Search for a wanted volume per atom among crystals of space group Immm that contain oxygen

Among 10 crystals of space group Immm that contain oxygen, the task is to find one with a volume per atom of 9.7 Å³, within 0.3 Å³. The volume per atom is calculated with MACE-MPA-0+D3(BJ) in MACE 0.3.16, one candidate at a time. The table below lists the mean atomic mass of each candidate, which is already known.

```
candidate  mean atomic mass (u)
TiSi3O8                   21.68
Zr3HfO8                   48.35
Mg3Cd2O5                  37.77
BaSr3O8                   44.02
HfSn3O8                   55.22
Li2PdO2                   30.46
Ba3SrO8                   52.30
BaSr4O5                   56.78
Ti3SiO8                   24.97
SiSn3O8                   42.68
```

Earlier results for crystals of space group Immm that contain oxygen show that those with a higher mean atomic mass mostly have a larger volume per atom. This guides the choice of candidates.

The search begins with Mg3Cd2O5. Its volume per atom is 11.0 Å³. Since the value is too high, the next choice is Li2PdO2, with a lower mean atomic mass of 30.46 u. The result is 10.4 Å³. A linear estimate puts the target at a mean atomic mass of about 21.93 u. Of the remaining crystals, TiSi3O8 comes closest with 21.68 u, and its calculation gives 8.5 Å³. A straight line through the last two results puts the target at a mean atomic mass of about 27.23 u. Of the candidates left, Ti3SiO8 comes nearest, at 24.97 u, and it gives 9.8 Å³. This crystal meets the requirement, and the search ends here.